I want to find the biaxial strain in the (001) plane at which Ba2IrO4 (I4/mmm) has a density of states near the Fermi level of 0.507 states/eV per atom, within 0.005 states/eV per atom. For this, I run rev-vdW-DF2 calculations in CP2K 2026.2. The protocol allows runs at -2, -1, 0, +1 and +2 % and at no other settings.

I start at 0 %. The result is 0.550 states/eV per atom. Too high so far. Since a single point does not tell me the direction, I run at +1 % as well and obtain 0.575 states/eV per atom.

The linear estimate from the last two runs is about −1.7 %. The closest setting is −2 %. It gives 0.509 states/eV per atom. That meets the target of 0.507 states/eV per atom within the tolerance, and the search ends after three runs.